We asked at which thickness of a film with (0001) faces the mean nearest-neighbour distance of ZnSnO3 (R-3) reaches 1.998 Å, to within 0.004 Å, and answered this with PBEsol calculations in VASP. Only the settings 4.7, 9.4, 14 and 18.7 Å are accessible in these calculations.

A first run at 4.7 Å gives 1.929 Å. Because the first run was made at an extreme setting and its value came out too low, the search can move in one direction only. With 9.4 Å, the result is 1.977 Å.

This moved toward the target but fell short of it. Going further, to 18.7 Å, gives 2.005 Å. Now the target is enclosed by the runs at 9.4 Å and 18.7 Å, and the next run is placed between them, at 14 Å. It gives 1.996 Å. With this, the target of 1.998 Å is met within the tolerance, and the search is finished after four runs.

The following table gives the complete list of runs, kept in the order in which they were done.

| thickness (Å) | mean nearest-neighbour distance (Å) |
|---|---|
| 4.7 | 1.929 |
| 9.4 | 1.977 |
| 18.7 | 2.005 |
| 14 | 1.996 |